The aim was to find which of 9 crystals of space group P2/m had a minimum direct gap of 1.17 eV, within 0.04 eV. The minimum direct gap was calculated for one candidate at a time with LDA in SIESTA. Each candidate's volume per atom, as obtained in earlier calculations, is given in the following table.

| candidate | volume per atom (Å³) |
|---|---|
| ScSbTeSe2 | 26.555 |
| ScAl2InN4 | 9.907 |
| HfSn3O8 | 12.076 |
| YAl2InN4 | 10.675 |
| ZrHfS4 | 20.759 |
| Sc2AlInN4 | 10.664 |
| BiSbTeSe2 | 28.793 |
| Y2ScInN4 | 12.867 |
| ZrPtSe2S2 | 20.810 |

Earlier data on crystals of space group P2/m linked a larger volume per atom with a smaller minimum direct gap in most cases. This relation, limited to crystals of space group P2/m, directed the search. Candidate 1, YAl2InN4, gave a minimum direct gap of 1.58 eV. Since the value exceeded the target, Y2ScInN4 was chosen for its larger volume per atom of 12.867 Å³. Its result was 0.64 eV. A straight line through the last two results put the target at a volume per atom of about 11.631 Å³. Of the remaining candidates, HfSn3O8 came nearest (12.076 Å³) and gave 1.47 eV. The search, aimed at 1.17 eV, stopped with no candidate left to try in the indicated range. The data collected and the rule guiding the search put the volume per atom of the wanted crystal between 12.076 Å³ and 12.867 Å³. The closest value obtained was 1.47 eV, for HfSn3O8.